We have 15 crystals of space group P3m1 that contain sulfur and want the one whose band gap is 2.2 eV, give or take 0.1 eV. Using rSCAN in VASP, we compute the band gap candidate by candidate. For the structures, we relied on a prior relaxation with PBEsol. The mean atomic mass is already known for every candidate, as listed below.

```
candidate    mean atomic mass (u)
CuBiS2                       84.2
ZnHgTeS                     106.4
Cd4Pb2Se3S3                  99.8
Be2Cd4Se3S3                  66.7
ZnCd2S3                      64.4
HgPbTeS                     141.9
In2CS                        68.4
Cd3HgTe2S2                  107.1
MgCdSeS                      61.9
Cd4Hg2Se3S3                  98.7
Zn2Cd4Se3S3                  76.1
MgZnSeS                      50.2
Zn2SeS                       60.4
Cd2HgSeS2                    94.8
Zn2TeS                       72.6
```

Among crystals of space group P3m1 that contain sulfur, a higher mean atomic mass mostly goes with a smaller band gap, according to earlier results. That helps us pick the next candidate.

First up is In2CS, with a band gap of 0.0 eV. Too low, so we move to a lower mean atomic mass and try MgZnSeS (50.2 u), which gives 2.6 eV. The last two results, joined by a straight line, suggest a mean atomic mass of about 53.0 u. Nearest among the rest is Zn2SeS with 60.4 u, and it comes out at 2.1 eV. This crystal meets the target, and we stop after three runs.